At what pressure does MgS (rock salt) reach a mean nearest-neighbour distance of 2.560 Å, within 0.005 Å? I worked it out with PBEsol calculations in SIESTA. My runs are limited to 0, 2.5, 5 and 10 GPa, with nothing in between.

At 0 GPa the first calculation gives 2.608 Å. The result so far is too high, and pressure usually brings the atoms closer together. That points to 2.5 GPa, and the run there gave 2.581 Å. Fitting a straight line to the last two points puts the target near 4.4 GPa, so I ran the closest available setting, 5 GPa, and got 2.557 Å. That meets the target within the tolerance, after three runs.